# Finding the share of O replaced by N that gives YNbO4 (C2/c) a target distance to the site's neighbours

Problem: find the share of O replaced by N for which the distance to the site's neighbours of YNbO4 (C2/c) is 1.971 Å, within 0.002 Å. Method: calculations with r2SCAN, carried out in the unnamed code. We are restricted to runs at 0, 3.12, 6.25 and 12.5 %.

A first run is made at 12.5 %, and it gives 1.985 Å. Next comes 6.25 %, which gives 1.971 Å. It is chosen because the first run, made at the extreme setting, gave a value that was too high, so only settings on the opposite side are left to try. That result is close enough to 1.971 Å, and the search stops after two runs.